**The effective hole mass as a search criterion across crystals that contain germanium**

We search 10 crystals that contain germanium for an effective hole mass of 1.48 mₑ. The tolerance is 0.07 mₑ. Candidates are calculated one after the other with r2SCAN in GPAW 26.7.0.

For each candidate, the band gap is known from earlier calculations. The values are as follows.

```
candidate         structure  band gap (eV)
SiGe2                  Imm2           0.75
Si4Ge5Sn                 Cm           0.51
ZrSi2Ge4SnO16            Cm           2.82
TiNiGe         half-Heusler           0.76
Si2GeSnO8              Pmmm           3.22
MgCdWGeO6                R3           1.88
GeC3O8                   C2           5.11
ZrGeSn2O8              Cmm2           2.59
Ga4SiGeSe2              I-4           1.16
SrGeTeS6              P-31c           0.58
```

Earlier results for crystals that contain germanium show that a larger band gap mostly goes with a larger effective hole mass. This guides the choice.

For GeC3O8, the first candidate, the effective hole mass is 2.08 mₑ. Since the value is too high, we try ZrSi2Ge4SnO16. Its band gap of 2.82 eV is smaller. The result is 1.50 mₑ. The target is met by ZrSi2Ge4SnO16, at 1.50 mₑ. In total, we made two runs.